Looking through point defects in crystals that contain nitrogen for a given defect formation energy

Using LDA in SIESTA, we calculate the defect formation energy of 8 point defects in crystals that contain nitrogen one by one until a value of 1.53 eV, within 0.20 eV, is found. As a starting point, earlier calculations supply the outward shift of the neighbours of each candidate, summarised below.

```
candidate  crystal structure                                                                              defect  mean outward shift of neighbours (Å)
Al4In2P5N                 Cm                                    P-on-Al antisite (site 3 of 4), cell of 24 atoms                                   0.0
Si3N4                  I-43d                                                         N vacancy, cell of 27 atoms                                  -0.1
Li3N                  P6/mmm  Li vacancy (2-fold site), +1% biaxial strain in the (0001) plane, cell of 31 atoms                                   0.0
Li4IN                   R-3m                                          Li vacancy (6-fold site), cell of 23 atoms                                  -0.2
SiGe5N8                 R-3m                                          N vacancy (next to 4 Ge), cell of 27 atoms                                   0.0
Cu3N               ReO3 type                                                         N vacancy, cell of 31 atoms                                  -0.1
InN                rock salt                                                        In vacancy, cell of 31 atoms                                   0.2
ZrIN                    R-3m                                                        Zr vacancy, cell of 23 atoms                                   0.2
```

For point defects in crystals that contain nitrogen, earlier results indicate that the defect formation energy is mostly higher where the outward shift of the neighbours is larger. The choice of candidates follows this trend.

For the In vacancy in InN, the first candidate, the calculation yields 4.24 eV.

Since the value is too high, we choose the P-on-Al antisite in Al4In2P5N, which has a smaller outward shift of the neighbours of 0.0 Å. The calculation yields 2.31 eV.

Too high. Following the rule of thumb, we move to a smaller outward shift of the neighbours and calculate the N vacancy in Cu3N (-0.1 Å), which gives 2.09 eV.

The result lies above the target, and we therefore turn to a crystal with a smaller outward shift of the neighbours: the Li vacancy in Li4IN, whose outward shift of the neighbours is -0.2 Å. It gives 1.54 eV.

With this value inside the tolerance, the search is complete after four runs, and this crystal is the one sought.